The aim here is to find the pressure at which the longitudinal speed of sound of Pt (fcc) equals 4.276 km/s to within 0.010 km/s. The calculations use PBEsol as implemented in VASP. Calculations are available only at 0, 2.5, 5 and 10 GPa.

The initial run is made at 0 GPa and gives 4.200 km/s.
A value that is too low at the extreme setting of the range leaves only one direction open. The search continued with 2.5 GPa and obtained 4.279 km/s.
This result, 4.279 km/s at 2.5 GPa, meets the target of 4.276 km/s, so the search ends after two runs.